# Finding the share of Ag replaced by Cu that gives InAgS2 (Ama2) the wanted density

The density of InAgS2 (Ama2) depends on the share of Ag replaced by Cu. Target: 4.974 g/cm³, tolerance 0.006 g/cm³. Each run is a PBEsol calculation in VASP. We can run at 0, 25, 50, 75 and 100 % and at no other setting.

The first run is at 25 %. It gives 4.958 g/cm³.
That is too low. One run does not show which way to go, so a second run is made at 0 %. It gives 4.973 g/cm³.
This falls within the tolerance, and the search is done.